Here the question is at what thickness of a film with (001) faces the mean nearest-neighbour distance of BaF2 (Pnma) comes to 2.5249 Å within 0.0030 Å, and it is answered by PET-OMAD-S calculations run in UPET. At 4, 8, 12 and 16 Å, and at no other setting, runs could be performed.

The first run, at 12 Å, gives 2.5700 Å. A second run at 16 Å is needed, since the first value lies above the target and says nothing about the direction. It returns 2.5801 Å. Reversing direction after the last step, the calculation at 4 Å gives 2.5268 Å. The result meets the target of 2.5249 Å within the tolerance, which ends the search.

In the table that follows, each run mentioned above appears in the order in which it was performed.

```
thickness (Å)  mean nearest-neighbour distance (Å)
12                                          2.5700
16                                          2.5801
4                                           2.5268
```